The question is which strain along [001] under uniaxial stress brings the uniaxial stress of TaNb2N3 (P2_1/m) to -2.36 GPa, within 0.40 GPa. Calculations with PET-OMat-S in UPET answer it. The available settings are limited to -2, -1, +1 and +2 %.

Run 1 at +1 % yields 2.07 GPa. More stretching needs more tensile stress. With the value too high, the next run uses -2 % and gives -4.52 GPa. By a linear estimate the target lies at about -1.0 %. The next run is at the nearest available setting, -1 %: -2.14 GPa. This is within tolerance. The search ends.